Crystals with the Heusler structure that contain tin screened by elastic constant C11

The task is to find, among 10 crystals with the Heusler structure that contain tin, one with an elastic constant C11 of 81.4 GPa, within 4.0 GPa. Candidates are calculated one after another with MACE-MPA-0 in MACE. For each candidate, the mean nearest-neighbour distance is available from earlier calculations:

| candidate | mean nearest-neighbour distance (Å) |
|---|---|
| CuAu2Sn | 2.87 |
| LiCo2Sn | 2.58 |
| Ni2AuSn | 2.68 |
| Ni2CuSn | 2.59 |
| LiAg2Sn | 2.88 |
| TiRu2Sn | 2.71 |
| Ag2AuSn | 2.94 |
| Ni2AgSn | 2.68 |
| Ni2PdSn | 2.64 |
| LiPd2Sn | 2.75 |

For crystals with the Heusler structure that contain tin, earlier results suggest that the elastic constant C11 is mostly lower where the mean nearest-neighbour distance is larger. We use this as a guide.

The search begins with Ni2CuSn, for which the elastic constant C11 is 153.3 GPa.

Since the result is above the target, the next candidate should have a larger mean nearest-neighbour distance. We choose Ni2AgSn (2.68 Å), which gives 142.2 GPa.

This is too high, so we move to a crystal with a larger mean nearest-neighbour distance: LiPd2Sn, with 2.75 Å. It gives 105.6 GPa.

The value is too high. CuAu2Sn, whose mean nearest-neighbour distance is larger at 2.87 Å, comes next and gives 91.1 GPa.

The result lies above the target, so we pick LiAg2Sn, whose mean nearest-neighbour distance of 2.88 Å is larger. Its result is 61.5 GPa.

The outcome of this search is negative. Based on the results in hand and on the rule that steered the choice of candidates, we expected the right crystal to have a mean nearest-neighbour distance somewhere between 2.87 Å and 2.88 Å. The remaining candidates all lie outside that range, so no further run was set up. Of the crystals computed, CuAu2Sn gave the nearest value, 91.1 GPa.